Tuning the mean nearest-neighbour distance of Si2GeSn (P-4m2) by strain along [110] under uniaxial stress

For Si2GeSn (P-4m2), the question was at which strain along [110] under uniaxial stress its mean nearest-neighbour distance would equal 2.4619 Å, to within 0.0005 Å. Runs with PET-OMAD-S in UPET were made to answer it. The calculations were restricted to the settings -1.6, -0.8, 0, +0.8 and +1.6 %, and no other values were accessible.

The first value obtained, at +1.6 %, was 2.4716 Å. At this stage the result was too high. It is known that stretching a crystal usually moves its atoms apart, so the search moved to +0.8 %. There the value was 2.4689 Å. Drawing a straight line through the last two results placed the target near -1.27 %. The closest setting available was -1.6 %, and it gave 2.4618 Å. This was within the tolerance, and the search ended there.